The goal was to identify which of 8 films that contain indium has an electron affinity of 4.364 eV to within 0.080 eV. For this purpose, the electron affinity was calculated with AM05 in SIESTA, one candidate after another. The crystal structures used in these calculations had been relaxed beforehand with PBEsol.

The table below lists the band gap of each candidate, as known from earlier calculations.

<table>
<tr><th>candidate</th><th>crystal structure</th><th>film</th><th>band gap (eV)</th></tr>
<tr><td>Al2GaIn2As5(11-20)</td><td>R3m</td><td>8.3 Å</td><td>1.2</td></tr>
<tr><td>ScInN2(11-20)</td><td>P3m1</td><td>3.5 Å</td><td>1.8</td></tr>
<tr><td>GaIn2As3(100)</td><td>Imm2</td><td>6.3 Å</td><td>0.4</td></tr>
<tr><td>YInTeSe(11-20)</td><td>R3m</td><td>4.2 Å</td><td>1.8</td></tr>
<tr><td>In2O3(0001)</td><td>R-3c</td><td>9.7 Å</td><td>1.5</td></tr>
<tr><td>AlGa2In2As5(11-20)</td><td>R3m</td><td>8.3 Å</td><td>1.2</td></tr>
<tr><td>GaInSbAs(11-20)</td><td>P3m1</td><td>4.3 Å</td><td>1.5</td></tr>
<tr><td>InAgGe2O6(11-20)</td><td>R-3</td><td>10.4 Å</td><td>1.3</td></tr>
</table>

Since earlier results for films that contain indium show that a smaller electron affinity is mostly found where the band gap is larger, the search was directed accordingly.

For the first candidate, Al2GaIn2As5(11-20), we obtain an electron affinity of 3.828 eV. As the value lies below the target, the search continued with GaIn2As3(100), which has a smaller band gap of 0.4 eV and gives 4.404 eV. The crystal thus meets the target of 4.364 eV within the tolerance and is the one the search was aimed at.